We search 10 crystals of space group Cc for one with a minimum direct gap of 2.88 eV within 0.10 eV, calculating the minimum direct gap with r2SCAN in VASP for one candidate at a time.

The following table gives the volume per atom of each candidate as obtained in earlier calculations.

```
candidate  volume per atom (Å³)
YMg2NbO6                   12.9
Al3GaSb4                   29.4
Mg2VInO6                   11.9
TiSiN2O                    14.1
BiSbN2O                    16.5
InCuSeS                    22.8
GaIn2AsP2                  24.6
ZrSiN2O                    15.4
Ga2TeSeS                   27.5
Si3Ge3N8                   11.4
```

In earlier results for crystals of space group Cc, the minimum direct gap is mostly smaller where the volume per atom is larger. This guides which candidate we examine next.

1. We start with Si3Ge3N8, whose minimum direct gap comes out at 4.09 eV.
2. The value exceeds the target, and we choose BiSbN2O, whose volume per atom is larger at 16.5 Å³. It gives 0.76 eV.
3. The last two results place the target at a volume per atom of about 13.3 Å³ on a straight line. Nearest among the remaining crystals is YMg2NbO6 (12.9 Å³), which gave 3.92 eV.
4. The straight line through the last two results meets the target at a volume per atom of about 14.1 Å³, so TiSiN2O, with 14.1 Å³, comes next. It gives 2.82 eV.

The result identifies this crystal as the one sought.